**Tuning the lattice parameter a of MgGa2Te4 (I-4) by share of Te replaced by Se**

The question is which share of Te replaced by Se gives MgGa2Te4 (I-4) a lattice parameter a of 6.2284 Å, within 0.0200 Å. Runs at several settings with r2SCAN in the unnamed code answer it. For reference, the available settings are 0, 25, 50, 75 and 100 %, and no others.

The first run, at 25 %, gives 6.1189 Å.
Since the result is too low and the direction is not yet known, the next run is at 75 %. It yields 5.8908 Å.
A straight line through the last two runs reaches the target at about 1 %. The nearest available setting is 0 %, which gives 6.2164 Å.
The value is now close enough to 6.2284 Å, and the search ends after three runs.

All runs described so far appear in the following table, in the order they were carried out.

\begin{tabular}{lr}
\hline
share replaced (\%) & a (Å) \\
\hline
25 & 6.1189 \\
75 & 5.8908 \\
0 & 6.2164 \\
\hline
\end{tabular}